The aim here is to find the biaxial strain in the (0001) plane at which AlGa2InO6 (R3) attains a band gap of 2.916 eV, to within 0.030 eV. The answer comes from calculations with PBE, run in SIESTA. The crystal structures used here had previously been relaxed with PBEsol. Calculations are available only at the following settings: -2.4, -1.2, 0, +1.2 and +2.4 %.

At -1.2 %, the starting point, the calculation returns 2.796 eV. This is too low, and a single run does not show which way to go, so a second run is made at -2.4 %. It gives 2.901 eV. The result falls within the tolerance, which concludes the search.